Goal: find the biaxial strain in the (11-20) plane at which V2MnCoAs2 (R3m) has a volume per atom of 13.920 Å³, give or take 0.040 Å³. Method: PBE+U in VASP 6.6.1. For this check, the available settings are -4.5, -3, -1.5 and 0 %, so the answer has to come from one of those.

At 0 % the result is 14.159 Å³. The value so far is too high. Since stretching a crystal usually gives it more volume, the next run goes to −3 %, which gives 13.652 Å³. A straight line through the last two runs reaches the target at about −1.4 %. The nearest available setting is −1.5 %, which gives 13.908 Å³. That meets the target of 13.920 Å³ within the tolerance. The search is finished.

A summary of each run follows, listed in the order it was done.

| strain (%) | volume per atom (Å³) |
|---|---|
| 0 | 14.159 |
| −3 | 13.652 |
| −1.5 | 13.908 |